In this section I try to find which of 14 crystals that contain hafnium has a mean nearest-neighbour distance of 2.93 Å to within 0.02 Å, calculating the mean nearest-neighbour distance of one candidate after another with PET-MAD-S 1.6 in UPET. The mean atomic mass of every candidate is already known and is listed in the table below.

| candidate | mean atomic mass (u) |
|---|---|
| HfMoC (P31m) | 95 |
| HfInN2F (P-6m2) | 68 |
| ZrHfTiN3 (Imm2) | 60 |
| Hf3PtS8 (R-3m) | 82 |
| HfMoO5 (Pmn2_1) | 51 |
| HfMoC2 (P-4m2) | 75 |
| HfTi3As3C (R3m) | 70 |
| ZrHf3Si4C8 (Cm) | 52 |
| Zr4HfN5 (I4/m) | 61 |
| HfRhSi (P-62m) | 103 |
| ZrHfTaO6 (P3m1) | 61 |
| Hf2NbWO8 (P1) | 63 |
| CaHfTe3 (Pnma) | 120 |
| HfCu2WO6 (R-3) | 59 |

Since earlier results for crystals that contain hafnium show that a higher mean atomic mass generally comes with a larger mean nearest-neighbour distance, this was used as a guide in the search.

1. The search begins with Hf3PtS8, for which the calculation gives 2.48 Å.
2. The result is too low, which points to a higher mean atomic mass. The next candidate is therefore CaHfTe3, with a mean atomic mass of 120 u, and it gives 2.93 Å.

This meets the target of 2.93 Å within the tolerance, so the search ends with this crystal after two runs.